The question addressed here is which of 15 crystals of space group Pmmn reaches a band gap of 4.26 eV, allowing a deviation of 0.20 eV. Candidates were calculated singly with HSE06@PBE in GPAW. The geometries were taken from an earlier relaxation performed with r2SCAN. Each candidate is listed below together with its known mean atomic mass.

| candidate | mean atomic mass (u) |
|---|---|
| K3AuSi4 | 53.3 |
| Nb2O5 | 38.0 |
| ZrHfO4 | 55.6 |
| SiGe2SnO8 | 35.0 |
| K3AuGe4 | 75.6 |
| RbAlF4 | 31.4 |
| BaSrO4 | 48.2 |
| Cs3AgGe4 | 99.6 |
| MgSnO2 | 43.8 |
| CsRbO2 | 62.6 |
| RbNaO2 | 35.1 |
| MgPbS2 | 73.9 |
| LiSbSe2 | 71.7 |
| Cs3AuGe4 | 110.8 |
| Mg2SeS | 39.9 |

In earlier results for crystals of space group Pmmn, crystals with a higher mean atomic mass have mostly shown a smaller band gap. This observation is used to choose among the candidates.

A first calculation on MgPbS2 yields 1.72 eV. To raise the result, a candidate with a lower mean atomic mass is needed. BaSrO4, at 48.2 u, gives 4.16 eV. Since the value is within the tolerance, this crystal is identified as the one sought, and no further candidates need to be examined.